Here the aim is to find, among 9 crystals that contain scandium, one with an effective hole mass of 0.60 mₑ, within 0.08 mₑ. The calculations use AM05 in VASP and cover one candidate at a time. The crystal structures had been relaxed with PBEsol before these calculations. The following table collects known values. It lists the band gap of each candidate, as found in earlier calculations.

| candidate | band gap (eV) |
|---|---|
| Sc4InN5 (I4/m) | 0.9 |
| ScAl2N3 (P3m1) | 3.0 |
| ScInSi2O7 (C2/c) | 3.7 |
| ScAl2GaN4 (P3m1) | 2.9 |
| LuScSi2O7 (C2) | 4.8 |
| Y2ScGaN4 (R-3m) | 0.5 |
| ScZnInO4 (R3m) | 1.9 |
| YScGaInN4 (R3m) | 0.9 |
| KScSn2O6 (P4/mmm) | 1.6 |

For crystals that contain scandium, a larger band gap mostly goes with a larger effective hole mass. The search uses this as a guide. ScZnInO4 is the first candidate. Its effective hole mass is 1.92 mₑ. The result is too high. The next candidate is Y2ScGaN4, with a smaller band gap of 0.5 eV. It gives 0.56 mₑ. The value is close enough to 0.60 mₑ. This crystal is therefore the answer.